Target: Young's modulus of 151.64 GPa, within 10.00 GPa, among 12 crystals of space group R3m. Method PET-OMat-S, program UPET, one candidate per run.

Earlier calculations give the mean nearest-neighbour distance of all candidates. They are collected in the following table.

| candidate | mean nearest-neighbour distance (Å) |
|---|---|
| Ga8SbAs2P5 | 2.41 |
| ZrTaNbVC4 | 2.21 |
| AlIn6Sb5As2 | 2.74 |
| In4CdP4Se | 2.58 |
| MgZn3CdSe5 | 2.51 |
| Zn2SeS | 2.39 |
| Al2Cu2Ag | 2.62 |
| TiAl3Ni3Mo | 2.49 |
| CuAgBr2 | 2.53 |
| LiFe6Si2Ge2 | 2.43 |
| InBPN | 1.82 |
| HfTaVC2 | 2.16 |

Previous results show that, for crystals of space group R3m, the mean nearest-neighbour distances and Young's moduli mostly move in opposite directions: a larger mean nearest-neighbour distance goes with a lower Young's modulus. The choice was made accordingly. The first candidate is Al2Cu2Ag. Its Young's modulus comes out as 83.48 GPa. The value falls short of the target. A smaller mean nearest-neighbour distance is chosen, that of TiAl3Ni3Mo (2.49 Å), giving 130.97 GPa. From a straight line through the latest two points, a mean nearest-neighbour distance of about 2.43 Å is expected. LiFe6Si2Ge2 (2.43 Å) is calculated next: 169.46 GPa. Search closed without a match. From the results so far and the rule used to guide the search, the wanted crystal is expected to have a mean nearest-neighbour distance between 2.43 Å and 2.49 Å, but none of the untried candidates falls in that range. The closest result was obtained for LiFe6Si2Ge2, at 169.46 GPa. Runs made: three runs.